This section looks for a band gap of 1.6 eV, within 0.1 eV, among 10 crystals that contain aluminium. We compute the band gap of each candidate separately, with PW91 in SIESTA.

The table below gives the mean nearest-neighbour distance of every candidate. These values come from earlier calculations.

\begin{tabular}{lrr}
\hline
candidate & structure & mean nearest-neighbour distance (Å) \\
\hline
TaAl3 & I4/mmm & 2.7314 \\
Al4Ni3Pt & R3 & 2.4507 \\
Sr6AlInN6 & P-6 & 2.2598 \\
ScAlIn2O6 & R3 & 2.0089 \\
AlAgTe2 & I-42d & 2.7079 \\
MgZrAl2O6 & P4/mmm & 1.9710 \\
AlNiCuAu & F-43m & 2.6206 \\
Al2CoRh & C2/m & 2.5255 \\
AlAgSeS & I2\_12\_12\_1 & 2.4011 \\
Y2Al3Cd3 & P-6m2 & 2.9106 \\
\hline
\end{tabular}

The choice follows a trend seen in earlier results for crystals that contain aluminium. Those with a larger mean nearest-neighbour distance mostly have a smaller band gap. We start with ScAlIn2O6. The calculated band gap is 2.3 eV. The result is too high. We turn to a larger mean nearest-neighbour distance and choose AlAgSeS (2.4011 Å). It yields 1.6 eV. The crystal matches the target within the tolerance. The search ends.